Pressure as a handle on the change in volume per atom of LaMnO3 (cubic perovskite)

The task is to find the pressure that brings the change in volume per atom of LaMnO3 (cubic perovskite) to -4.82 %, within 0.20 %, using PBE in Quantum ESPRESSO. The runs available to us cover 3, 6, 9 and 12 GPa, and nothing in between.

At 3 GPa, the first calculation comes out at -1.60 %.

Look at where we started: an end of the range, and the value was already too high. Only one direction is left, so we go to 9 GPa, which gives -4.70 %.

That is within the tolerance, so we stop.